# Target density of states near the Fermi level within films that contain platinum

Which of these 14 films that contain platinum has a density of states near the Fermi level of 0.426 states/eV per atom, give or take 0.040 states/eV per atom? We work through them one by one with r2SCAN runs in VASP 6.6.1. For a start, here is the mean nearest-neighbour distance of each candidate from earlier calculations.

| candidate | crystal structure | film | mean nearest-neighbour distance (Å) |
|---|---|---|---|
| PtSn4(001) | Ccce | 9.6 Å | 2.6847 |
| PdPtSiGe(100) | Pmn2_1 | 5.4 Å | 2.4082 |
| Al3NiCuPt(110) | P4mm | 8.4 Å | 2.5025 |
| NiPtSi2(010) | Pmc2_1 | 17.3 Å | 2.3170 |
| Pt2Mo(001) | Immm | 4.1 Å | 2.7631 |
| TiPtSi2(100) | Pmn2_1 | 4.0 Å | 2.4481 |
| CuPt2W(110) | P4/mmm | 3.9 Å | 2.6031 |
| CuPt(100) | C2/m | 10.6 Å | 2.5628 |
| CoPtSiGe(100) | Pmn2_1 | 8.7 Å | 2.3134 |
| Cu3Pt(311) | Cu3Au type | 5.5 Å | 2.5095 |
| LiSc2Pt(110) | Heusler | 6.9 Å | 2.7975 |
| LiLu2Pt(110) | Heusler | 4.8 Å | 2.7987 |
| HgPt3(111) | Cu3Au type | 4.6 Å | 2.7475 |
| TiPtGe2(010) | Pmc2_1 | 12.9 Å | 2.5295 |

Earlier work on films that contain platinum suggests a rule of thumb: where the mean nearest-neighbour distance is larger, the density of states near the Fermi level is mostly higher too. We follow it here.

Run 1 is HgPt3(111), and the density of states near the Fermi level comes out as 1.243 states/eV per atom. The last result is above the target, so the search moves to a smaller mean nearest-neighbour distance. PdPtSiGe(100), with 2.4082 Å, gives 0.461 states/eV per atom. This is the crystal we were looking for, found after two runs.